Our task is to find, among 12 crystals that contain indium, a crystal with a phonon-limited electron mobility at 300 K of 3605.07 cm²/(V s), within 80.00 cm²/(V s). Each candidate is calculated in turn with PBEsol, using Quantum ESPRESSO. The mobility also draws on other calculations: HSE06 bands from VASP, and GGA electron–phonon couplings from Quantum ESPRESSO.

Before starting, we list the effective electron mass of each candidate, which is known from earlier calculations.

\begin{tabular}{lrr}
\hline
candidate & structure & electron mass (mₑ) \\
\hline
AlInP2 & R3m & 0.320 \\
YInN2 & P3m1 & 0.117 \\
InP & zinc blende & 0.045 \\
Y2InN3 & P-3m1 & 0.416 \\
ScIn2N3 & P-3m1 & 0.162 \\
YSc2InN4 & P2/m & 0.267 \\
Sc2AlInN4 & R3m & 0.428 \\
GaInP2 & R3m & 0.080 \\
AlIn2N3 & P-3m1 & 0.138 \\
AlInO3 & R3m & 0.264 \\
InBSbP & R3m & 0.316 \\
Al2InBN4 & P-42m & 0.271 \\
\hline
\end{tabular}

Earlier results for crystals that contain indium show that those with a larger effective electron mass mostly have a lower phonon-limited electron mobility at 300 K, and this guides our choice among the candidates.

Our first choice is Al2InBN4, for which we obtain 763.19 cm²/(V s). To raise the result, a candidate with a smaller effective electron mass is selected: GaInP2 (0.080 mₑ), giving 2186.64 cm²/(V s). As the last result is too low, we pick InP, whose effective electron mass of 0.045 mₑ is smaller, and find 3653.52 cm²/(V s). With this result inside the tolerance, we have found the crystal we were looking for.